## The biaxial strain in the (0001) plane at which Cu3Sn (P6_3/mmc) reaches a target density

This section describes how I searched for the biaxial strain in the (0001) plane at which the density of Cu3Sn (P6_3/mmc) equals 9.693 g/cm³ within 0.020 g/cm³, with calculations at the LDA level in GPAW. Only -3, -2, -1 and 0 % can be used as settings.

Starting at 0 %, I obtain 9.602 g/cm³. I found the value to be too low. As stretching a crystal usually lowers its density, the next setting to try was -1 %, and it gave 9.702 g/cm³. This is within the tolerance of the target, so I stopped the search here.